## Search over strain along [110] under uniaxial stress for the transverse strain of BeSe (zinc blende)

Goal: find the strain along [110] under uniaxial stress at which the transverse strain of BeSe (zinc blende) reaches -0.22 %, within 0.04 %. Calculated with GFN1-xTB in tblite. The available settings are -2.4, -1.2, +1.2 and +2.4 %. Nothing in between can be run.

Run 1, at -1.2 %, gives 0.21 %. The result is too high. From physics, a crystal that is stretched in one direction usually shrinks across it. So the search goes to +1.2 %. It gives -0.21 %. -0.21 % at +1.2 %. Close enough to -0.22 %. Search finished after two runs.